The aim is to set the biaxial strain in the (001) plane so that MnCdSeS (Cm) reaches a mean nearest-neighbour distance of 2.4543 Å, to within 0.0004 Å. Calculations with PBEsol in Quantum ESPRESSO 7.5 are used for this. Calculations can be run at -1.5, -1, -0.5 and 0 %, and at no other setting.

The first run is at 0 %. It gives 2.4603 Å. The current value is too high. It is known that stretching a crystal usually moves its atoms apart. This points towards -1 %, which gives 2.4545 Å. The result falls within the tolerance. No further runs are needed.